The task is to find the number of layers at which Ga2SeS (P3m1) has a minimum direct gap of 2.87 eV, to within 0.05 eV. I use r2SCAN+D3(BJ) in VASP 6.6.1 for the runs. Calculations can be run at 1, 2, 3 and 4 layers, but not at values in between or beyond these.

The first run, at 3 layers, gives 2.01 eV. Since the result is too low and one point does not show the direction, I add a run at 2 layers. It yields 2.30 eV.

The change helped but not enough. Going on to 1 layer, I get 2.88 eV. The search is complete after three runs, as the result falls within the tolerance.